For MoN (WC type), the biaxial strain in the (10-10) plane is varied until the Fermi velocity equals 6.560 ×10⁵ m/s within 0.006 ×10⁵ m/s. Each run uses PBEsol in the unnamed code. For this search, runs are limited to -3, -2, -1 and 0 %.

The first run, at 0 %, gives 6.443 ×10⁵ m/s. The first run used the outermost setting and gave a value that is too low. Only settings on one side remain, so the next run uses -2 %. It gives 6.546 ×10⁵ m/s. Still short of the target, so the setting is pushed further to -3 %. Result: 6.560 ×10⁵ m/s. This is within the tolerance of the target, and the search stops after three runs.

Below, the complete sequence of runs is given as a table, from first to last.

```
strain (%)  mean Fermi velocity (×10⁵ m/s)
0                                    6.443
-2                                   6.546
-3                                   6.560
```